In3SbP2 (I-4m2): choosing the biaxial strain in the (110) plane to reach a target volume per atom

The target is a volume per atom of 28.61 Å³ for In3SbP2 (I-4m2), with a tolerance of 0.02 Å³. We vary the biaxial strain in the (110) plane and calculate each setting with WC in SIESTA. For this question the available settings are -1.5, -1, -0.5 and 0 %. Intermediate values cannot be run.

The search begins at 0 %, with a result of 28.72 Å³.

The result so far is too high, and stretching a crystal usually gives it more volume. On that basis the search continues with -1 %, which returns 28.47 Å³.

A linear estimate from the last two runs puts the target near -0.44 %. We run at -0.5 %, the closest setting available, and get 28.61 Å³.

With this result inside the tolerance, the search is complete. It took three runs in total.

For reference, every run is collected in the following table in the order it was carried out.

| strain (%) | volume per atom (Å³) |
|---|---|
| 0 | 28.72 |
| -1 | 28.47 |
| -0.5 | 28.61 |